Question: at which share of P replaced by As does the band gap of Al3Ga2InP6 (Cm) reach 1.52 eV, within 0.02 eV? We answer this with r2SCAN calculations in the unnamed code. The crystal structures were relaxed beforehand with PBEsol. Only the settings 0, 33.3, 66.7, 83.3 and 100 % are available for runs.

We start at 0 %. The result is 1.82 eV. Run one sat at the edge of the available settings. The value it gave was too high. So the search can only move one way from here. Next up is 33.3 %, which gives 1.71 eV. Drawing a straight line through the last two results gives about 91 %. The next run is at 83.3 %, the nearest option. The result is 1.52 eV. That is within the tolerance of the target. The search ends here.